We look for the pressure at which GaInAg2S4 (I-4) has a volume per atom of 22.078 Å³, within 0.060 Å³. All runs use PET-OMAD-S in UPET 0.3.1. The available settings are limited to 0, 1, 2 and 4 GPa.

The first result, at 0 GPa, is 22.395 Å³.

It is known that pressure lowers the volume per atom. With the value too high, the next setting is 2 GPa, and it gives 21.754 Å³.

By a straight line through the last two points, the target lies near 1.0 GPa. At 1 GPa, the closest available, the result is 22.060 Å³.

That lies within tolerance of the target of 22.078 Å³. The search ends after three runs.